To find the biaxial strain in the (001) plane at which Ag5I2Cl3 (Immm) has a minimum direct gap of 0.48 eV (within 0.01 eV), I did a series of PBEsol runs with GPAW. The set-up only allows runs at 0, +1, +2 and +3 %, so I can't check any intermediate values.

I started at 0 %, which gave 0.62 eV. The first run used a setting at one end of the range, and its result was too high. That leaves only the settings on one side, so I tried +2 % next, which gave 0.53 eV. A linear estimate from the last two points puts the target at roughly +3.1 %, so the next run was at +3 %, the closest available setting, giving 0.48 eV. That falls within the tolerance, so no further runs were needed.

For reference, here are all the runs described above, in the order I did them.

| strain (%) | minimum direct gap (eV) |
|---|---|
| 0 | 0.62 |
| 2 | 0.53 |
| 3 | 0.48 |